The question is which of 12 crystals that contain arsenic has a bulk modulus of 58 GPa, within 2 GPa. The bulk modulus is calculated with PET-MAD-S 1.6 in UPET, one candidate at a time.

Previously calculated values of the mean nearest-neighbour distance are shown below. Each row is one candidate.

```
candidate      structure  mean nearest-neighbour distance (Å)
Ga4In3As7            R3m                                 2.49
Pd3Pb2As            R-3m                                 2.74
Al3AsPN             Imm2                                 2.19
Al5InSbAs3P2          Cm                                 2.45
AlGa5As3PN2           Pm                                 2.17
GaIn3Sb3As          Amm2                                 2.65
AlGa2As3           I-4m2                                 2.45
CsHg4As3          P4/mmm                                 2.90
AlGa4InAs6          C222                                 2.47
Ga5AsN4            I-4m2                                 2.00
AlIn4BAs5P            Cm                                 2.41
Ga4In6Sb3AsP6         Pm                                 2.52
```

The choice of candidate relies on earlier results for crystals that contain arsenic. In those results, the bulk modulus is mostly lower where the mean nearest-neighbour distance is larger.

First, Al5InSbAs3P2 is calculated. It gives 65 GPa. The last result is too high. A larger mean nearest-neighbour distance should help, so Ga4In6Sb3AsP6 (2.52 Å) is calculated. It gives 59 GPa. The search ends with Ga4In6Sb3AsP6, at 59 GPa. It took two runs.